Calculations with PET-MAD-S 1.6+D3(BJ) in UPET 0.3.1 were used to find the biaxial strain in the (0001) plane at which ScGaO3 (R3c) has a strain normal to the plane of 1.7 %, within 0.2 %. The settings at which runs are possible are limited to -2, -1, +1 and +2 %.

A value of 0.9 % was obtained from the first run, at −1 %. Because the result so far was too low and a crystal that is stretched in a plane usually gets thinner across it, −2 % was chosen next. It gave 1.8 %. This lies within the tolerance, and the search was stopped after two runs. An interpolation between the runs places exactly 1.7 % at about −1.89 %.